In this exercise we ask at which biaxial strain in its plane the maximum zone-centre phonon frequency without LO shift of C (single layer) reaches 1404.65 cm⁻¹, within 10.00 cm⁻¹. We answer it with LCBOP calculations in LAMMPS. For this exercise, a calculation can be done at -1.6, -0.8, 0, +0.8 and +1.6 %, but not in between or beyond these values.

We start at 0 %. The result is 1526.24 cm⁻¹. The value is above the target, but a single run does not show the direction. A second run at -0.8 % gives 1591.05 cm⁻¹.

The last two runs define a straight line that meets the target at around +1.50 %. At +1.6 %, the closest setting, we get 1404.66 cm⁻¹. This meets the target of 1404.65 cm⁻¹ within the tolerance, which took three runs in all.